## Adjusting pressure to reach a target effective electron mass in FeC5O5 (C2/c)

The aim of this series is to determine at which pressure the effective electron mass of FeC5O5 (C2/c) reaches 3.617 mₑ, within 0.010 mₑ. Calculations with mBEEF in VASP are used to answer this. Structural relaxation had been carried out in advance with HSE06+D3, and the resulting geometries were used as given. It should be noted that results can be obtained only at 0, 0.5, 1 and 1.5 GPa.

The initial run was made at 1 GPa and produced 3.473 mₑ. This value is too low, and a single run does not show in which direction to proceed. A second run was therefore made at 0 GPa, giving 3.728 mₑ.

On a straight-line estimate through the last two results, the target lies at about 0.44 GPa. The next run was therefore made at 0.5 GPa, the nearest possible setting, and gave 3.610 mₑ. The tolerance is met, and the search is accordingly closed.